**Finding the pressure that gives ZnSnO2 (Pmm2) the wanted band gap**

We looked for the pressure at which the band gap of ZnSnO2 (Pmm2) comes to 1.32 eV, give or take 0.03 eV. All runs were done with PBE+D3(BJ) in GPAW 26.7.0. Keep in mind that results exist only at 0, 2, 4 and 6 GPa.

The search begins at 2 GPa, with a result of 1.21 eV. That is too low, and one run doesn't show which way to go, so a second run follows at 0 GPa. It gives 1.30 eV. That counts as a match for the target, and the search ends here after two runs.